## A target band gap sought within crystals that contain indium

The aim is to identify, among 12 crystals that contain indium, one whose band gap equals 0.16 eV within 0.02 eV. Each candidate is calculated separately in VASP 6.6.1 using PBE+D3.

The following table lists the formation energy of the candidates, taken from previous calculations.

```
candidate          formation energy (eV/atom)
Ga3InSe4 (P3m1)                        -0.568
Al3Ga2InP6 (P31m)                      -0.496
GaInCu2O4 (P-3m1)                      -1.218
Sr3In (Fm-3m)                          -0.198
Na2InAgO2 (I4mm)                       -0.890
InBP2 (P3m1)                            0.132
In2PN (P-6m2)                           0.580
In3SbAs2 (I-4m2)                       -0.183
InP (zinc blende)                      -0.247
AlInAs2 (P-4m2)                        -0.350
GaInSe2 (P6_3mc)                       -0.543
Ga3InTe4 (P3m1)                        -0.343
```

For crystals that contain indium, previous results show a tendency for the band gap to be smaller where the formation energy is higher. This is used to guide the search.

The first candidate is GaInCu2O4, whose band gap comes out as 0.37 eV. With the value too high, Na2InAgO2 is chosen next for its higher formation energy of -0.890 eV/atom. The calculation returns 0.16 eV. The deviation from the target is within the tolerance, which identifies this crystal as the one sought.